This section identifies a crystal among 12 films with (110) faces that contain palladium whose maximum atomic spin moment equals 1.9 μB within 0.1 μB. Each candidate is calculated in turn with PBEsol in the unnamed code. The following table collects the density of states near the Fermi level of each candidate as obtained in earlier calculations.

```
candidate           crystal structure                    film  DOS within 0.2 eV of the Fermi level (states/eV per atom)
CoPd(110)                        Pmmm                   6.4 Å                                                        1.1
Ni5Pd3Pt2(110)                      –  9 Å, Pt at the surface                                                        1.6
Ti3Au2Pd(110)                       –  7 Å, Pd at the surface                                                        1.2
Mn2FeCoPd2Si2(110)                  –  8 Å, Co at the surface                                                        0.6
Ni5Pd3Ru2(110)                      –  9 Å, Ru at the surface                                                        1.4
InNi6Pd(110)                        –  8 Å, In at the surface                                                        1.5
NiCuPd2(110)                        –  8 Å, Cu at the surface                                                        1.4
MnFePdSi(110)                   F-43m                   8.2 Å                                                        0.7
Mn2FeCuPd2Si2(110)                  –  8 Å, Cu at the surface                                                        0.5
MnCoNiPd(110)                       –  8 Å, Co at the surface                                                        1.1
Mn2CrFePd2Si2(110)                  –  8 Å, Cr at the surface                                                        0.5
CoNiPd2(110)                        –  8 Å, Co at the surface                                                        1.6
```

The choice of candidates follows a trend seen in earlier results for films with (110) faces that contain palladium. In these, a higher density of states near the Fermi level usually comes with a smaller maximum atomic spin moment.

We start with Mn2FeCoPd2Si2(110) and obtain a maximum atomic spin moment of 3.7 μB. This is too high, so we turn to a crystal with a higher density of states near the Fermi level: Ti3Au2Pd(110), with a density of states near the Fermi level of 1.2 states/eV per atom, gives 0.5 μB. The value falls short of the target. We therefore choose MnFePdSi(110), whose density of states near the Fermi level is lower at 0.7 states/eV per atom, and obtain 3.5 μB. The result lies above the target, which points to CoPd(110) with its higher density of states near the Fermi level of 1.1 states/eV per atom. It yields 1.9 μB. The value matches the target of 1.9 μB within the tolerance, so this crystal ends the search after four runs.